**Finding the thickness of a film with (100) faces that gives CuBiS2 (Pnma) a chosen band gap**

For CuBiS2 (Pnma), the band gap is to reach 0.341 eV, within 0.009 eV. The thickness of a film with (100) faces needed for this is found with PBEsol calculations in VASP 6.6.1. The available runs are limited to 6.2, 9.2, 12.3 and 15.4 Å.

The first setting is 6.2 Å. It gives 0.722 eV. Too high a result at the end of the range leaves only one direction open. The first run gave such a result. The next run therefore uses 9.2 Å. It yields 0.361 eV.

The result moved the right way, not far enough. The search goes on to 15.4 Å, which gives 0.273 eV. The target lies between the results at 9.2 Å and 15.4 Å. So the next run is at 12.3 Å, between the two. It gives 0.338 eV. That is within the tolerance, so no further run is needed.